Which of 11 crystals of space group P2_1 reaches a Debye temperature of 212.19 K within 10.00 K? We answer this by calculating each candidate in turn with MACE-MPA-0 in MACE 0.3.16. The table below lists the volume per atom of every candidate from earlier calculations.

```
candidate   volume per atom (Å³)
FePdAs2Se2                  17.5
Ni4Si3Ge                    12.5
TiNbNO3                     10.7
Pd2TeSe3                    21.6
Hf2TeSO2                    16.8
Ge4SnPb                     27.9
HfNbNO3                     11.6
Al2CoNi                     12.1
ZrNbNO3                     11.8
Zn3WN4                      12.9
YTaO4                       12.3
```

Earlier work on crystals of space group P2_1 shows the Debye temperature mostly falling as the volume per atom rises, so candidates with a larger volume per atom are expected to have a lower Debye temperature.

We begin with YTaO4, which gives 459.68 K.

Too high. The next candidate, FePdAs2Se2, has a larger volume per atom (17.5 Å³) and yields 358.87 K.

Since the value lies above the target, we choose a larger volume per atom and calculate Pd2TeSe3 (21.6 Å³), which gives 207.16 K.

With this result the search finds its crystal and stops after three runs.